**Finding the pressure that gives TaRuN2 (P-6) the wanted lattice parameter a**

At what pressure does TaRuN2 (P-6) reach a lattice parameter a of 5.1584 Å, within 0.0020 Å? To find out, I run calculations with PBE in Quantum ESPRESSO. The setup allows runs at 0, 1.5, 3 and 6 GPa, with no settings in between or beyond these.

First run: at 0 GPa, the value is 5.1680 Å. So far the result is too high. It is known that pressure usually shortens the lattice parameters. That points to 3 GPa as the next setting, and it gives 5.1494 Å.

A straight line through the last two runs reaches the target at about 1.5 GPa. The nearest available setting is 1.5 GPa, which gives 5.1586 Å. With this result inside the tolerance, the search is complete after three runs.